## Biaxial strain in the (0001) plane and the band gap of NaInSe2 (R-3m)

This search looked for the biaxial strain in the (0001) plane that brought the band gap of NaInSe2 (R-3m) to 0.78 eV, within 0.01 eV, using LDA calculations in FLEUR MaX-R8.1. The crystal structures had been relaxed with PBEsol before these calculations. The settings open to the runs were limited to -3.6, -2.4, -1.2 and 0 %.

The starting point was 0 %, where the value came out as 0.90 eV. Because the first run had already used an extreme setting and its value was too high, the search could only move in one direction. The next run used -1.2 %, which gave 0.85 eV. A linear estimate from the last two runs put the target at about -2.9 %, so the next run was at -2.4 %, the closest setting available. It gave 0.78 eV. This met the target within the tolerance. In all, three runs were made.